## Finding the biaxial strain in the plane normal to [111] that gives MgSe (rock salt) the wanted volume per atom

This part concerns MgSe (rock salt). Using r2SCAN calculations in the unnamed plane-wave code, I search for the biaxial strain in the plane normal to [111] at which its volume per atom is 19.73 Å³, give or take 0.04 Å³. My runs are restricted to -2.5, -2.08, -1.67, -1.25, -0.83, -0.42 and 0 %.

My first calculation was at 0 %. The result is 20.48 Å³. The value so far was too high. Since stretching a crystal usually gives it more volume, I moved to -1.25 %, on the side this points to, and obtained 20.10 Å³.

The linear estimate from the last two runs is about -2.47 %. At -2.5 %, the nearest setting I can use, the result is 19.73 Å³. This result lies within the tolerance, and I ended the search at this point.